The target is an in-plane stress of 1.084 GPa for Fe5Ni (R-3m), within 0.100 GPa. The setting to vary is the biaxial strain in the (11-20) plane. Each run uses PBE in VASP. Only the following settings can be computed: -1.6, -0.8, +0.8 and +1.6 %.

A run at +0.8 % comes first. It returns 0.642 GPa. The value so far is too low. We know that more stretching needs more tensile stress. The next setting is therefore +1.6 %. It gives 1.028 GPa. This matches the target of 1.084 GPa within the tolerance. The search ends after two runs.